We search 9 crystals that contain aluminium for one whose minimum direct gap equals 1.490 eV within 0.100 eV. Each candidate requires a calculation with PBEsol, carried out in SIESTA. The crystal structures had been relaxed with PBE before these calculations. The following table gives the known mean atomic mass of every candidate.

| candidate | structure | mean atomic mass (u) |
|---|---|---|
| GaAlN2 | Pmn2_1 | 31.18 |
| AlGaIn2O6 | P-6m2 | 42.23 |
| TaAlPb2O6 | P4/mmm | 71.83 |
| GaAlAs2 | P3m1 | 61.64 |
| Y3Al3In2N8 | Pm | 43.09 |
| YAlBN3 | P3m1 | 28.12 |
| LaLuAl2O6 | I-42m | 46.38 |
| LaYAl2O6 | Imm2 | 37.78 |
| YAlO3 | R3 | 32.78 |

Earlier results for crystals that contain aluminium show that those with a higher mean atomic mass mostly have a smaller minimum direct gap. This guides the choice of the next candidate.

The first candidate is AlGaIn2O6, and its minimum direct gap comes out as 1.819 eV. This is too high, so a crystal with a higher mean atomic mass is chosen next: LaLuAl2O6, with a mean atomic mass of 46.38 u. It gives 3.784 eV. Against expectation, the result for LaLuAl2O6 is further from the target than before. Other factors besides the mean atomic mass must play a role. We continue. Since the value lies above the target, TaAlPb2O6 follows, with its higher mean atomic mass of 71.83 u. It yields 1.425 eV. This agrees with the target of 1.490 eV within the tolerance, which identifies the crystal sought after three runs.